The band gap of 9 crystals of space group Cm is computed candidate by candidate at the HSEsol level in the unnamed code until a value of 1.51 eV within 0.20 eV is obtained. Prior to these calculations, all structures were relaxed with r2SCAN+D3(BJ).

The following table gives the mean atomic mass of each candidate, which is known in advance.

```
candidate  mean atomic mass (u)
Hf2TeSe3                    120
Zr2SeS3                      60
Nb3ReSe8                     91
Hf2Te3Se                    136
W2MoSeS5                     78
Zr2Se3S                      75
NaZr2HO5                     32
Mo3TeSeS4                    69
NaHf2HO5                     51
```

Among crystals of space group Cm, a smaller band gap has mostly been found together with a higher mean atomic mass in earlier work. The selection is guided accordingly.

Nb3ReSe8 is calculated first and gives 0.00 eV. The result lies below the target, and the next candidate is therefore Zr2SeS3, whose mean atomic mass is lower at 60 u. A value of 1.39 eV is obtained. With this value, the target of 1.51 eV is reached, and this crystal was taken as the answer after two runs.